At what biaxial strain in the (10-10) plane does the band gap of AlN (wurtzite) come to 4.21 eV, within 0.01 eV? This is settled by calculations with PBEsol in VASP. Calculations are available only at -3.6, -2.4, -1.2 and 0 %.

Starting at 0 %, the result is 4.11 eV. The value from the first run, made at an extreme setting, lies below the target. With the search thus confined to one side, -1.2 % follows and gives 4.19 eV. Continuing in the same direction, the run at -2.4 % gives 4.25 eV. Between the neighbouring settings -2.4 % and -1.2 % the value passes through the target of 4.21 eV, but neither result is within the tolerance. Of the two, -1.2 % comes closest, with 4.19 eV. Interpolating linearly, the target would be reached near -1.6 %.